For CdPbH4 (P4/mmm), I look for the pressure at which the lattice parameter c comes to 5.27 Å, within 0.01 Å, using PBE in VASP. Keep in mind that the setup allows 0, 2, 4, 6 and 8 GPa and nothing else.

The first result, at 0 GPa, is 5.39 Å. The value so far is too high. Since pressure usually shortens the lattice parameters, I move to 2 GPa, which gives 5.32 Å. Drawing a straight line through the last two results, I expect the target near 3.4 GPa. I run the nearest available setting, 4 GPa, and get 5.27 Å. It falls within the tolerance, which ends the search after three runs.